The biaxial strain in the (111) plane at which the in-plane stress of NaI (rock salt) reaches -0.15 GPa within 0.03 GPa is sought. It is determined by TPSS calculations with VASP 6.6.1. Only -1, -0.5, +0.5 and +1 % are supported as settings for new runs.

A first run is made at +1 %, giving 0.26 GPa.
It is known that more stretching needs more tensile stress. With the current value too high, +0.5 % was therefore chosen next, and 0.14 GPa was obtained.
From a straight line through the last two results, the target is expected at about -0.71 %. The run at -0.5 %, the nearest possible, gives -0.14 GPa.
With this, -0.15 GPa is matched within the tolerance after three runs, and the search is closed.